Which of the 14 crystals of space group I-42m has a band gap of 4.06 eV? A result within 0.20 eV is accepted, and the band gap is obtained for each candidate separately from PBE calculations in VASP. The crystal structures had been relaxed with PBEsol before these calculations were made.

The mean atomic mass of each candidate is already known and is listed below.

| candidate | mean atomic mass (u) |
|---|---|
| CdCu2SnSe4 | 84.26 |
| LuYAl2O6 | 41.38 |
| MnAg2SnS4 | 64.70 |
| ZrZnCu2S4 | 51.49 |
| LaAl2BiO6 | 49.78 |
| MnCu2SnS4 | 53.62 |
| MnAu2SnS4 | 86.98 |
| ZrTi3O8 | 30.23 |
| NaAg2SbTe4 | 108.86 |
| TiAl2PbO6 | 40.50 |
| Nb3P | 77.42 |
| Zr3GeO8 | 39.52 |
| BaSrHf2O6 | 67.79 |
| SiGe5Sn2 | 78.58 |

Among crystals of space group I-42m, a higher mean atomic mass has mostly been found to go with a smaller band gap. The choice of candidates is guided accordingly. The search is begun with LaAl2BiO6, for which 2.61 eV is obtained. Since the result falls short of the target, the next candidate should have a lower mean atomic mass. Zr3GeO8 is chosen (39.52 u), and 4.12 eV is obtained. This result is within the tolerance of the target, so the search among the crystals is complete.